Target: a change in volume per atom of 0.78 % ± 0.10 %, sought among 12 point defects in crystals that contain selenium. Each candidate is a separate rev-vdW-DF2 calculation in VASP. The table below lists the distance to the site's neighbours of each candidate, taken from earlier calculations.

\begin{tabular}{lrrr}
\hline
candidate & crystal structure & defect & mean distance to neighbours (Å) \\
\hline
TaWMo2Se8 & P-6m2 & Cr-doped, cell of 36 atoms & 2.467 \\
HfMoTeSe3 & P3m1 & Ta-doped, cell of 24 atoms & 2.611 \\
SnSe2 & CdI2 type & Mg-doped, cell of 27 atoms & 2.740 \\
MoSe2 & P6\_3/mmc & Re-doped, cell of 24 atoms & 2.531 \\
WMoTeSe3 & P3m1 & Ta-doped, cell of 24 atoms & 2.663 \\
BiSbTeSe2 & R3m & 14.3\% Ti & 2.740 \\
Al2TeSe & P3m1 & I-doped, cell of 32 atoms & 2.899 \\
GeBi2Te2Se2 & R3m & I-doped, cell of 28 atoms & 3.302 \\
Mo4Se5S3 & P3m1 & 20\% P & 2.424 \\
TiPtSe2S2 & P-3m1 & P-doped, cell of 24 atoms & 2.481 \\
NbMoSe4 & P-6m2 & 6.25\% Cl & 2.566 \\
CdPbSeS & P3m1 & Tl-doped, cell of 36 atoms & 2.964 \\
\hline
\end{tabular}

Earlier work on point defects in crystals that contain selenium suggests that their distances to the site's neighbours and changes in volume per atom mostly rise together, a larger distance to the site's neighbours going with a larger change in volume per atom. That guided the selection here.

Starting with Cr-doped TaWMo2Se8, the calculated change in volume per atom is -0.74 %.

Too low. Moving to a larger distance to the site's neighbours, the search takes Ta-doped WMoTeSe3, at 2.663 Å, which returns 0.59 %.

To bring the value up, a candidate with a larger distance to the site's neighbours is needed. Mg-doped SnSe2, whose distance to the site's neighbours is 2.740 Å, gives -4.79 %.

The rule of thumb fails for Mg-doped SnSe2: its result is further from the target than before. Distance to the site's neighbours therefore cannot be the only factor, and the search continues. With the result too low, the next choice is I-doped GeBi2Te2Se2, which has a larger distance to the site's neighbours (3.302 Å). The calculation gives 1.92 %.

With the result too high, the next choice is Tl-doped CdPbSeS, which has a smaller distance to the site's neighbours (2.964 Å). The calculation gives 0.78 %.

This crystal is therefore the one sought, and the search ends here.